At which pressure does the change in volume per atom of Rb (bcc) come to −43.06 %, within 1.00 %? This question is answered here with PBEsol calculations in ABINIT. Only the settings 1.5, 3, 4.5 and 6 GPa were available for the runs.

A first run was made at 1.5 GPa and gave −25.57 %.

Run one used an end setting and came out too high. That leaves settings on one side only. Next is 4.5 GPa, which gives −42.93 %. Since this result lies within the tolerance, the search was complete after two runs.